### Search over share of Sn replaced by Pb for a specified lattice parameter a of Si8GeSn3 (Cm)

The aim is to establish, by PBEsol calculations in VASP 6.6.1, the share of Sn replaced by Pb at which the lattice parameter a of Si8GeSn3 (Cm) equals 15.064 Å to within 0.008 Å. The settings that can be calculated are 0, 33.3, 66.7 and 100 %. Values in between cannot be run.

Starting at 0 %, the value obtained is 15.004 Å. The initial run was made at a limit of the range, and its value is below the target. With only one side left to explore, the next run is 33.3 %. The result is 15.065 Å. This meets the target of 15.064 Å within tolerance. The search is complete after two runs. For exactly 15.064 Å, interpolation between the runs gives a setting of about 32.8 %.